### Finding the biaxial strain in the (001) plane that gives Na3SbSe4 (I-43m) a chosen in-plane stress

For Na3SbSe4 (I-43m), we look for the biaxial strain in the (001) plane that gives an in-plane stress of 0.70 GPa, to within 0.08 GPa. Each run is a SevenNet-0 calculation in SevenNet. We can carry out runs at -2.4, -1.2, +1.2 and +2.4 % and at no other settings.

Starting at -1.2 %, we find -0.40 GPa. So far the value is too low. Physics gives a clear hint here: more stretching needs more tensile stress. Following that hint, we move to +1.2 % and obtain 0.38 GPa. Drawing a straight line through the last two results, we expect the target at roughly +2.2 %. We run at +2.4 %, the closest available setting, and obtain 0.73 GPa. This meets the tolerance, and no further runs are needed.